Crystals of three elements screened for a target c-axis phonon-limited resistivity at 300 K

Out of 10 crystals of three elements, one with a c-axis phonon-limited resistivity at 300 K of 17.42 μΩ cm is wanted, within 1.00 μΩ cm. The c-axis phonon-limited resistivity at 300 K of each candidate is calculated separately, with PBEsol in the unnamed plane-wave code. The table below lists the Fermi velocity of every candidate, taken from earlier calculations.

| candidate | structure | mean Fermi velocity (×10⁵ m/s) |
|---|---|---|
| ZrVC | R3m | 3.07 |
| TaCuW2 | P4mm | 3.89 |
| AlMoC2 | P-6m2 | 7.71 |
| AgRhRu2 | P3m1 | 4.08 |
| ZrMoN | P3m1 | 5.68 |
| HfWC2 | P-3m1 | 3.94 |
| TiWGe | I4mm | 3.45 |
| TiAlAg | I4mm | 3.79 |
| Ta2CuW | P4/mmm | 3.19 |
| BaAlGa | P-6m2 | 2.88 |

Earlier results for crystals of three elements show that those with a higher Fermi velocity mostly have a lower c-axis phonon-limited resistivity at 300 K. This guides the choice of candidates.

First, TaCuW2 is calculated, giving 15.97 μΩ cm.

The result is below the target. We therefore move to a crystal with a lower Fermi velocity, namely TiAlAg (3.79 ×10⁵ m/s), which gives 17.24 μΩ cm.

With this result, the search for a crystal near 17.42 μΩ cm is complete.